At what strain along [11-20] under uniaxial stress does the volume per atom of LaTiAl4 (P6/mmm) come to 20.481 Å³, within 0.020 Å³? The runs below, done with PET-MAD-S 1.6 in UPET, answer this. Keep in mind that we can run it at 0, +1.5, +3 and +4.5 %, and at no other setting.

Starting at +3 %, the result was 20.608 Å³.

Up to now the value is too high. It is known that stretching a crystal usually gives it more volume. Following that, the search moves on to 0 %, where the result is 20.381 Å³.

The linear estimate from the two latest runs is about +1.3 %. At +1.5 %, the nearest setting available, the result was 20.491 Å³.

This result is close enough to 20.481 Å³, so no further runs are needed. The search took three runs in total.